This section looks for the pressure that brings the volume per atom of NbV2WSi8 (Pmmm) to 13.42 Å³ within 0.03 Å³. Each run is a PET-OMat-S calculation in UPET. Runs can only be done at the following settings: 0, 2, 4 and 8 GPa.

At 0 GPa, our first calculation gives 13.58 Å³. The result so far is too high. Since pressure lowers the volume per atom, the next run uses 4 GPa, which gives 13.29 Å³. A straight line through the last two runs reaches the target at about 2.2 GPa. The nearest setting available is 2 GPa, which gives 13.43 Å³. This value is close enough to the target, and we stop after three runs.